To find which of 11 crystals that contain indium reaches an effective electron mass of 0.275 mₑ (within 0.005 mₑ), I calculated candidates one after the other using PBE+D4 in VASP.

For each candidate, the minimum direct gap is known from previous calculations:

```
candidate	structure	minimum direct gap (eV)
Ga3InSe2S2	P3m1	0.94
InAlSb2	P-4m2	0.53
NaInO2	R-3m	2.08
AlGaIn2S6	P-6m2	0.42
AlIn2N3	Cmc2_1	0.69
AlInAs2	P-4m2	0.70
GaInSe3	R3m	0.41
Ga3InS4	P3m1	1.28
InP	zinc blende	0.63
GaInS2	R3m	0.93
Ga3InSe4	P3m1	0.60
```

For crystals that contain indium, previous results suggest that the minimum direct gap and the effective electron mass mostly rise together. Candidates with a larger minimum direct gap should therefore have a larger effective electron mass, and I chose on that basis.

First up was AlIn2N3, with a result of 0.114 mₑ.

With the result too low, Ga3InS4 came next because of its larger minimum direct gap (1.28 eV). It gave 0.182 mₑ.

Too low, so I picked NaInO2, whose minimum direct gap of 2.08 eV is larger. Its result was 0.273 mₑ.

Since this is within the tolerance, this crystal is the answer, found after three runs.